The target is a mean nearest-neighbour distance of 2.3099 Å for PtS (P4_2/mmc), with a tolerance of 0.0009 Å. The biaxial strain in the (001) plane is varied, and each setting is calculated with r2SCAN+rVV10 in VASP. Only the values -4.5, -3, -1.5 and 0 % can be sampled in the calculations.

At 0 %, the first run gives 2.3161 Å.

The last value was too high. It is known that stretching a crystal usually moves its atoms apart. This points to -1.5 % as the next setting. The run gave 2.3093 Å.

This value is close enough to the target. The search is complete after two runs.